### The share of Se replaced by S at which Al2TeSe (single layer) has the wanted mean nearest-neighbour distance

Goal: find the share of Se replaced by S at which Al2TeSe (single layer) has a mean nearest-neighbour distance of 2.5027 Å (±0.0030 Å). All runs used r2SCAN in VASP 6.6.1. Runs are only available at 0, 33.3, 66.7 and 100 %.

A first run at 100 % gives 2.4938 Å. 66.7 % comes next, because the first run sat at the limit of the settings and fell short, leaving only one side. It gives 2.5019 Å. That is close enough, so the search stops after two runs.